**The density of states near the Fermi level of crystals of space group Fm-3m that contain oxygen and the search for a target value**

Which of 8 crystals of space group Fm-3m that contain oxygen has a density of states near the Fermi level of 0.244 states/eV per atom, within 0.008 states/eV per atom? To answer this, the density of states near the Fermi level was calculated one candidate at a time using LAK in VASP 6.6.1. For the structures, I used geometries that had been relaxed earlier with r2SCAN. The following table gives the mean atomic mass of each candidate, which was known before the search.

| candidate | mean atomic mass (u) |
|---|---|
| Ba2TiTaO6 | 59.95 |
| NaNb2BiO6 | 51.38 |
| Ba2NbRuO6 | 56.46 |
| La2TiFeO6 | 47.75 |
| KNb2BiO6 | 52.99 |
| Sr2MnMoO6 | 42.21 |
| Ba2FePbO6 | 63.37 |
| Sr2WMoO6 | 55.10 |

Previous results for crystals of space group Fm-3m that contain oxygen reveal a tendency for a higher mean atomic mass to accompany a lower density of states near the Fermi level, and the candidates were chosen with this in mind. The search begins with Sr2WMoO6, for which the calculation gives 0.157 states/eV per atom. Since the result is too low, I chose a crystal with a lower mean atomic mass next, namely La2TiFeO6 (47.75 u), and it gives 0.247 states/eV per atom. As this falls within the allowed deviation from 0.244 states/eV per atom, this crystal is the one that was sought, and the search stopped here.